### Selecting a crystal by Debye temperature among crystals that contain vanadium

Question: which of the 10 crystals that contain vanadium has a Debye temperature of 324.20 K, within 10.00 K? The Debye temperature is calculated with PET-OMat-S in UPET, one candidate at a time. Volume per atom of the candidates, from earlier calculations:

| candidate | structure | volume per atom (Å³) |
|---|---|---|
| Sc7V | P-6m2 | 23.18 |
| VTlC2 | R3m | 14.84 |
| VNiPd | Imm2 | 12.99 |
| VW2CN2 | Amm2 | 9.93 |
| VPdSi | P-62m | 14.31 |
| Ti2VMn4W | R-3m | 12.89 |
| V2Cu2O7 | C2/m | 14.97 |
| NbVWSi6 | I4mm | 13.79 |
| HfVW2Si4 | Pm | 14.77 |
| V4Co4Si3Sn | P-43m | 14.01 |

Earlier results for crystals that contain vanadium show that those with a larger volume per atom mostly have a lower Debye temperature. This guides the choice among the candidates.

For VW2CN2, the first candidate, the Debye temperature is 617.60 K. The result exceeds the target. Next: V2Cu2O7, whose volume per atom is larger (14.97 Å³). Result: 303.69 K. The linear estimate for the volume per atom is about 14.64 Å³, and of the remaining candidates HfVW2Si4 comes nearest, with 14.77 Å³. It gives 407.23 K. Since the last result is too high, the next candidate has a larger volume per atom: VTlC2, at 14.84 Å³, giving 320.54 K. This meets the target of 324.20 K, so the search ends with this crystal.